**Finding the pressure at which TaMoC2 (R-3m) has the required lattice parameter c**

PBE calculations in Quantum ESPRESSO are used to find at which pressure the lattice parameter c of TaMoC2 (R-3m) equals 15.2289 Å, within 0.0070 Å. Calculations can be carried out only at the following settings: 0, 3, 6 and 9 GPa.

The search starts at 6 GPa, which gives 15.1421 Å.
Physically, pressure usually shortens the lattice parameters. The value so far being too low, the next run uses 3 GPa and produces 15.1857 Å.
The last two runs, joined by a straight line, put the target near 0.0 GPa. 0 GPa is the closest available setting and gives 15.2314 Å.
That result lies within the tolerance, so the search stops here after three runs.